Among 11 crystals of space group Cm, which one has a band gap of 3.135 eV? The tolerance is 0.100 eV. Candidates are calculated one after another with PBEsol in Quantum ESPRESSO 7.5. The crystal structures were relaxed beforehand with PBE. The table below lists the mean atomic mass of each candidate, which is already known.

```
candidate	mean atomic mass (u)
Hg5Te3Se2	154
MgGe2PbN4	54
Al5Cu3AgAu	63
Ta5NbN6	90
Al2GaN3	28
Ta2SbPS2	96
ScGaO3	33
Al6SbAs4P	51
SiGeN2O	29
Sc2AlGaO6	28
AlGaIn2Se6	80
```

Among crystals of space group Cm, a higher mean atomic mass mostly goes with a smaller band gap. The search uses this rule to choose the next candidate.

First, Al6SbAs4P is calculated. The result is 1.166 eV.

This is too low. A crystal with a lower mean atomic mass is next: Al2GaN3, with 28 u. It gives 3.085 eV.

This crystal fulfils the target of 3.135 eV. The search is complete.